Which of these 17 crystals of space group Pm has an effective electron mass of 0.65 mₑ, within 0.02 mₑ? Each candidate is calculated in turn, with PBE in VASP 6.6.1. Earlier calculations give the minimum direct gap of each candidate:

| candidate | minimum direct gap (eV) |
|---|---|
| Cs2SnPbBr3Cl3 | 1.4 |
| Mg3PbTe2Se2 | 1.8 |
| Zn2Al2GaInO8 | 1.8 |
| La2Y2N3F3 | 2.4 |
| Cd3PbSe2S2 | 1.3 |
| ZnCdSeS | 0.8 |
| Mg3Zn4CdSe8 | 1.4 |
| Zn7HgSe4S4 | 1.0 |
| Ge2SnN4 | 0.9 |
| BeCd2HgS4 | 1.0 |
| KCuTe2H2 | 0.9 |
| La2YScO6 | 3.6 |
| GaIn3P4 | 0.5 |
| BeCd2HgTe4 | 0.6 |
| Ga3AlAs4 | 0.4 |
| Zn3GeTeSe2S | 1.3 |
| MgZnGe2O4 | 2.4 |

In crystals of space group Pm, the effective electron mass is mostly larger where the minimum direct gap is larger. Earlier results show this, and we use it to choose. First candidate: GaIn3P4, giving 0.06 mₑ. Since the result is too low, the next candidate has a larger minimum direct gap. This is La2Y2N3F3, with 2.4 eV. Its result: 0.59 mₑ. The last result is too low. So a crystal with a larger minimum direct gap is next: La2YScO6, with 3.6 eV. It gives 0.66 mₑ. That is close enough to 0.65 mₑ. This crystal is the answer.